Search over share of Zn replaced by Hg for a chosen band gap of ZnS (zinc blende)

The task is to find the share of Zn replaced by Hg at which ZnS (zinc blende) has a band gap of 1.598 eV, to within 0.200 eV. I use PBE in GPAW for the runs. The workflow only runs at a fixed set of settings, so I can choose among 0, 25, 50 and 100 % and no other values.

I start at 100 %, which gives 0.000 eV. Run one was made at the extreme setting and fell short of the target. With the remaining settings all on one side, 25 % came next. Its result was 1.229 eV. Drawing a straight line through the last two points, I expect the target at about 2 %. The run at 0 %, the nearest setting, gives 2.020 eV. No setting meets the target. Settings 0 % and 25 % are neighbours, and 1.598 eV falls between their results, yet both miss by more than the tolerance. I report 25 % as the closest, at 1.229 eV, and note that linear interpolation puts the target near 13 %.

For reference, here are all the runs from this workflow in the order in which they were carried out.

| share replaced (%) | band gap (eV) |
|---|---|
| 100 | 0.000 |
| 25 | 1.229 |
| 0 | 2.020 |